## Finding a crystal with a given longitudinal speed of sound among crystals that contain magnesium

Which crystal has a longitudinal speed of sound of 3.3 km/s, within 0.1 km/s? There are 9 crystals that contain magnesium to choose from. We calculate the longitudinal speed of sound for one at a time, with PET-MAD-S 1.6+D3(BJ) in UPET.

Each candidate comes with a known mean atomic mass, shown in the table.

```
candidate             mean atomic mass (u)
MgBeHgS3 (P3m1)                      55.01
MgCdHgTe3 (C222)                    120.02
MgZnCd4Te6 (Cm)                     108.74
MgSn2Br6 (P-31m)                     82.35
MgZnSe2 (P3m1)                       61.91
Mg2Ge (antifluorite)                 40.41
Mg2SiSnN4 (I-4)                      31.43
MgZnHgS3 (P3m1)                      64.41
Mg3Te2S (I-4m2)                      60.03
```

Earlier results for crystals that contain magnesium show that those with a higher mean atomic mass mostly have a lower longitudinal speed of sound. We use this to choose the next candidate.

We start with Mg2SiSnN4. The result is 7.9 km/s. We are too high. A crystal with a higher mean atomic mass should help. MgCdHgTe3 has 120.02 u and gives 3.1 km/s. A linear estimate from the last two results gives a mean atomic mass of about 116.33 u. Among the crystals left, MgZnCd4Te6 is nearest, at 108.74 u. There we get 3.3 km/s. This crystal meets the target of 3.3 km/s. We stop after three runs.